## Tuning the density of MgZnIN (R3m) by pressure

Here we look for the pressure at which the density of MgZnIN (R3m) equals 5.93 g/cm³, within 0.04 g/cm³, based on PBE+D3 calculations in SIESTA 5.4.2. Runs are available only at the following settings: 0, 4, 8, 12 and 16 GPa.

Starting at 12 GPa, the calculation gives 6.36 g/cm³. At this point the value is too high. We know that pressure raises the density. Following that, the next choice is 4 GPa, and the result is 5.92 g/cm³. That is within the tolerance, so the search ends here. An interpolation between the runs puts the point of exactly 5.93 g/cm³ at about 4.18 GPa.